**A prescribed mean nearest-neighbour distance for CaS (rock salt) and the biaxial strain in the (111) plane required to reach it**

Calculations with LDA, performed with SIESTA, are used to establish at which biaxial strain in the (111) plane the mean nearest-neighbour distance of CaS (rock salt) comes to 2.799 Å within 0.001 Å. The settings open to calculation are restricted to -0.8, 0, +0.8 and +1.6 %.

At -0.8 %, the first run yields 2.781 Å. Because the current result is too low and stretching a crystal usually moves its atoms apart, the search proceeds to +0.8 %. The value found there is 2.800 Å. This value lies within the tolerance of the target, so the search is concluded after two runs.